Comparing crystals that contain sulfur against a target minimum direct gap

The question is which of 11 crystals that contain sulfur has a minimum direct gap of 2.43 eV, within 0.07 eV. To answer it, the minimum direct gap is calculated with HSE06@PBE in GPAW, one candidate after the other. These calculations start from structures that had already been relaxed with r2SCAN+D3(BJ). The table below lists the mean atomic mass of each candidate, which is already known.

| candidate | mean atomic mass (u) |
|---|---|
| Sn2Se3S (Cm) | 84.40 |
| Hf2SnS6 (C2/m) | 74.23 |
| Al4Se3S (P3m1) | 47.11 |
| Hg3AsSe3SI (P6_3mc) | 119.17 |
| H2SO3 (P1) | 13.68 |
| W2Mo2Te5S3 (Pm) | 107.81 |
| Sn2SeS3 (P3m1) | 68.76 |
| Ga4Tl4Se7S (P3m1) | 105.08 |
| Ga2TeS2 (I4_1md) | 66.23 |
| ZrSn3S8 (P2/m) | 58.65 |
| AsS (C2/c) | 53.49 |

Earlier results for crystals that contain sulfur show that those with a higher mean atomic mass mostly have a smaller minimum direct gap. This guides the choice of candidates.

For Sn2SeS3, the first candidate, the calculated minimum direct gap is 1.87 eV.

Too low. A lower mean atomic mass should help, so ZrSn3S8 (58.65 u) comes next and yields 1.95 eV.

The result lies below the target. The next candidate therefore has a lower mean atomic mass: Al4Se3S, at 47.11 u, which gives 3.05 eV.

A linear estimate based on the last two results points to a mean atomic mass of about 53.61 u, and AsS, the nearest remaining candidate at 53.49 u, yields 2.45 eV.

The result is close enough to 2.43 eV, so this crystal is the one the search was looking for.